At what biaxial strain in the (001) plane does the strain normal to the plane of MgF2 (rutile) reach −1.0 %, to within 0.1 %? We answer this with calculations using MACE-MPA-0 in MACE. Only the settings -2, -1, +1 and +2 % are open to calculation, and no values in between can be tried.

The first run, at +1 %, gives −0.6 %. So far the value is too high. Physics gives a clear hint here: a crystal that is stretched in a plane usually gets thinner across it. Following that hint, we move to +2 % and obtain −1.1 %. This is within the tolerance, and the search ends here after two runs. Interpolation between the runs places exactly −1.0 % at about +1.80 %.